Using r2SCAN in VASP, we work through 11 crystals that contain tantalum, one at a time, in search of a formation energy of −1.3178 eV/atom within 0.0500 eV/atom.

Previous calculations already determine the mean nearest-neighbour distance for every candidate, which the table summarises.

\begin{tabular}{lrr}
\hline
candidate & structure & mean nearest-neighbour distance (Å) \\
\hline
TaW3Si8 & Cmmm & 2.6149 \\
TaPb2BiO6 & P4/mmm & 2.2231 \\
TaIrSi & half-Heusler & 2.5641 \\
TaWSi & Ima2 & 2.5561 \\
TaNbTe8 & P422 & 2.8931 \\
TaW2Si3 & Cm & 2.5386 \\
TaNbW2Se8 & Pm & 2.5191 \\
Ta4AlC3 & P6\_3/mmc & 2.2767 \\
LuTa2AlO8 & P2 & 1.9338 \\
Ta4N5 & I4/m & 2.1069 \\
Ta2VMoC4 & C2/m & 2.1629 \\
\hline
\end{tabular}

Earlier results establish a rule that holds for crystals that contain tantalum: the mean nearest-neighbour distance and the formation energy mostly rise together. This rule steers the search. We calculate TaWSi first and obtain −0.3636 eV/atom. The value exceeds the target, so we move to Ta4AlC3, whose mean nearest-neighbour distance of 2.2767 Å is smaller. It gives −0.6844 eV/atom. Since the result is too high, the next candidate has a smaller mean nearest-neighbour distance. We choose Ta2VMoC4 (2.1629 Å) and obtain −0.4753 eV/atom. With Ta2VMoC4, the search moves away from the target instead of toward it, so the mean nearest-neighbour distance is not the only factor. We continue with LuTa2AlO8, whose mean nearest-neighbour distance is smaller at 1.9338 Å, because the last result is too high. This yields −3.3870 eV/atom. From a linear estimate through the last two results, the target lies at a mean nearest-neighbour distance of about 2.0966 Å. The closest remaining crystal, Ta4N5 (2.1069 Å), gives −1.2839 eV/atom. With this value within the tolerance, the search has found its crystal after five runs.